We ask at which biaxial strain in the (10-10) plane the in-plane stress of MgZnO2 (R3m) reaches -2.13 GPa, within 0.40 GPa, and answer with PET-MAD-S 1.6 calculations in UPET. Runs are available at -2, -1, +1 and +2 % and at no other setting.

At -2 %, the first calculation yields -3.97 GPa. With the value too low, the study turns to the side that the physics favours, because more stretching needs more tensile stress. It runs +1 % and obtains 1.94 GPa. From the last two runs, a linear estimate puts the target at about -1.1 %. The run at -1 %, the nearest available setting, returns -2.01 GPa. That meets the target of -2.13 GPa within the tolerance, and the search stops after three runs.